This section asks one question. What biaxial strain in the (110) plane gives Lu3InC (Pm-3m) a density of 10.00 g/cm³, within 0.02 g/cm³? Runs with r2SCAN in VASP 6.6.1 settle it. Only the settings -0.8, 0, +0.8 and +1.6 % are available for runs.

The search begins at +0.8 %, with a result of 9.87 g/cm³. The value so far is too low. It is known that stretching a crystal usually lowers its density. The next run therefore used 0 % and gave 10.00 g/cm³. This meets the target of 10.00 g/cm³ within the tolerance. The search ends after two runs.